Among 10 crystals of space group Pmm2, a crystal is sought whose density is 3.38 g/cm³, to within 0.20 g/cm³. For this purpose the density is calculated candidate by candidate with PBEsol using VASP.

Values of the mean atomic mass, known beforehand for every candidate, are collected in the following table.

| candidate | mean atomic mass (u) |
|---|---|
| Ni3CuAg2Sn2 | 86.60 |
| Co6PdRu | 70.14 |
| V2SnPbH2 | 71.64 |
| CoRhRu2 | 91.00 |
| Al2GaInP4 | 45.30 |
| YSc3AlInP6 | 45.95 |
| ZrTaGe2 | 104.36 |
| BaMnTeS | 87.98 |
| AlAg6Sb | 99.50 |
| ZrHfSi2 | 81.47 |

The selection makes use of the observation, from earlier results for crystals of space group Pmm2, that a higher mean atomic mass is mostly accompanied by a higher density.

As the first candidate, CoRhRu2 is taken. Its density comes out as 11.93 g/cm³. A crystal with a lower mean atomic mass is needed because the last value is too high. The choice falls on YSc3AlInP6 (mean atomic mass 45.95 u), which gives 4.01 g/cm³. To lower the result, a crystal with a lower mean atomic mass is required, and Al2GaInP4, with 45.30 u, is selected. It gives 3.50 g/cm³. With this, the crystal that was sought has been found.